# Target band gap for MnGeO3 (R3c): search over pressure

We search for the pressure that brings the band gap of MnGeO3 (R3c) to 1.730 eV, allowing 0.020 eV, using mBJ in VASP 6.6.1. All crystals entered the calculations in structures previously relaxed with r2SCAN. Only the settings 0, 2.5, 5, 7.5 and 10 GPa can be computed, and the search is restricted to them.

We start at 0 GPa and obtain 1.505 eV. Run one was made at the edge of the available settings. Its value was too low, which leaves settings on one side only. Setting 5 GPa comes next and gives 1.732 eV. That meets the target of 1.730 eV within the tolerance. The search ends after two runs.